## The elastic constant C12 we want: a search through crystals that contain oxygen

Among 13 crystals that contain oxygen, I look for one with an elastic constant C12 of 44.26 GPa, within 6.00 GPa, calculating one candidate at a time with PET-OMAD-S in UPET.

Here is the volume per atom for each candidate, as known from earlier calculations.

```json
[
  {"candidate": "Na2O (Pn-3m)", "volume per atom (Å³)": 20.8},
  {"candidate": "WSeO6 (P4mm)", "volume per atom (Å³)": 13.0},
  {"candidate": "Rh2O3 (R-3c)", "volume per atom (Å³)": 10.4},
  {"candidate": "Ti2O3 (R-3c)", "volume per atom (Å³)": 10.2},
  {"candidate": "CrWO6 (P4/nmm)", "volume per atom (Å³)": 14.0},
  {"candidate": "Li2TaNbO6 (R-3)", "volume per atom (Å³)": 10.6},
  {"candidate": "YCuO2 (P6_3/mmc)", "volume per atom (Å³)": 15.0},
  {"candidate": "InAuO2 (P6_3/mmc)", "volume per atom (Å³)": 14.6},
  {"candidate": "K2TaAsO6 (Fm-3m)", "volume per atom (Å³)": 11.5},
  {"candidate": "BaCu2O2 (I4_1/amd)", "volume per atom (Å³)": 16.1},
  {"candidate": "Ba2ZnWO6 (Fm-3m)", "volume per atom (Å³)": 13.3},
  {"candidate": "ScVNO (R3m)", "volume per atom (Å³)": 9.7},
  {"candidate": "GeSnO3 (cubic perovskite)", "volume per atom (Å³)": 12.9}
]
```

I let earlier results for crystals that contain oxygen guide the choice. In those, the elastic constant C12 is mostly lower where the volume per atom is larger.

1. First comes GeSnO3. Its elastic constant C12 is 97.88 GPa.
2. The value is too high. Next is BaCu2O2, with a larger volume per atom of 16.1 Å³, and it gives 41.61 GPa.

This lies within the tolerance, so the search ends with this crystal after two runs.